This search looks for the thickness of a film with (110) faces that brings the mean nearest-neighbour distance of AlNi (CsCl type) to 2.4853 Å, within 0.0009 Å, using PBE in SIESTA 5.4.2. We can run at 6.1, 10.1, 14.2 and 18.2 Å, nothing in between.

Run one is at 10.1 Å and gives 2.4699 Å. The value is below the target. A single run says nothing about direction, so 14.2 Å is tried as well and gives 2.4791 Å. Not far enough yet. The next run, further along at 18.2 Å, gives 2.4858 Å. This is within the tolerance, so the search ends.